## Searching films with (010) faces that contain nitrogen for a target band gap

Target: a band gap of 1.2 eV, within 0.1 eV. Candidates: 12 films with (010) faces that contain nitrogen. Method: PBEsol in VASP, one crystal per run.

Earlier calculations give the following values of mean nearest-neighbour distance for the candidates:

```
candidate        crystal structure   film  mean nearest-neighbour distance (Å)
Na2LiN3O6(010)                Imm2  5.1 Å                                 1.53
Al2In3As4N(010)                R3m  8.1 Å                                 2.38
Ge2SnN4(010)                P2_1/m  6.4 Å                                 1.82
Zr5HfN6(010)                  C2/m  9.6 Å                                 2.19
Ga3AsPN(010)                    Cm  3.7 Å                                 2.02
Zr3Hf2N5(010)                 Immm  4.5 Å                                 2.20
ZrHfN2(010)                   C2/m  4.7 Å                                 2.10
Mg2Be4P3N(010)                  Cm  7.0 Å                                 1.99
ZrTiN2(010)                   C2/m  7.8 Å                                 2.06
ScInN2(010)                 Pmc2_1  6.1 Å                                 2.04
AlBPN(010)                      Cm  6.1 Å                                 1.71
Al3InN4(010)                    Cm  6.4 Å                                 1.86
```

For films with (010) faces that contain nitrogen, previous results indicate that the band gap mostly falls as the mean nearest-neighbour distance rises: a larger mean nearest-neighbour distance tends to mean a smaller band gap. The choice of candidate follows this trend.

We start with ZrTiN2(010). It gives 0.0 eV.

That is below the target, so the next candidate should have a smaller mean nearest-neighbour distance: Ge2SnN4(010), whose mean nearest-neighbour distance is 1.82 Å. It gives 0.7 eV.

The last two results, joined by a straight line, indicate a mean nearest-neighbour distance of about 1.65 Å. The next candidate is therefore AlBPN(010), whose mean nearest-neighbour distance of 1.71 Å is closest, and the calculation gives 1.2 eV.

That result is within the tolerance, so this crystal is the one sought.